We sought the share of In replaced by Al at which the shear modulus of In2AsP (Pmn2_1) reached 42.5 GPa to within 0.7 GPa, using PBEsol calculations in VASP 6.6.1. The search was limited to the settings for which runs were possible, namely 0, 25, 50, 75 and 100 %.

A first run at 50 % gave 35.0 GPa. The result fell short of the target. To find the direction, a second run followed at 25 %, which gave 32.1 GPa. The previous step led away from the target, so 75 % came next. It gave 38.8 GPa. Moving further in the same direction, we ran at 100 % and obtained 42.6 GPa. The value was within the tolerance, which ended the search.